# Crystals that contain magnesium: looking for a chosen Young's modulus

Among 12 crystals that contain magnesium, we want one whose Young's modulus comes to 111.7 GPa, within 5.0 GPa. Calculations run one candidate at a time with MACE-MPA-0 in MACE.

Earlier calculations give the formation energy of each candidate, listed below.

| candidate | structure | formation energy (eV/atom) |
|---|---|---|
| MgGeSbAs | Ama2 | -0.12 |
| MgZr2O5 | Cmcm | -3.32 |
| MgZn2Cu2O5 | R3m | -1.38 |
| MgZn4O5 | P6_3mc | -1.81 |
| Mg3Si2GeSb6 | P31m | 0.03 |
| MgAl | R-3m | 0.03 |
| Mg9Zn2CdO12 | C2/m | -2.44 |
| Mg3Te2Se | P3m1 | -1.00 |
| Y2Mg3Bi4 | P-43m | -0.28 |
| MgCuO2 | R3m | -1.63 |
| Mg3HgO4 | Cmmm | -2.08 |
| Mg5SeS4 | Cm | -1.38 |

Past results for crystals that contain magnesium point the way: a higher formation energy has mostly come with a lower Young's modulus, and the choice follows from that.

The first candidate is MgAl, and its Young's modulus comes out as 62.8 GPa. Below the target. Mg3Te2Se has a lower formation energy, -1.00 eV/atom, and gives 37.0 GPa. This time the rule of thumb did not hold: Mg3Te2Se took us further from the target. So the formation energy is not all that matters here. The search goes on. With the value below the target, Mg9Zn2CdO12 is tried next for its lower formation energy of -2.44 eV/atom. The result is 217.1 GPa. A straight line through the last two results puts the target at a formation energy of about -1.60 eV/atom. Of the candidates left, MgCuO2 comes nearest (-1.63 eV/atom), and it gives 85.5 GPa. A linear estimate based on the last two results gives a formation energy of roughly -1.79 eV/atom. Among those left, MgZn4O5 is closest at -1.81 eV/atom. Its result is 112.4 GPa. This is the crystal we were looking for, so the search stops here.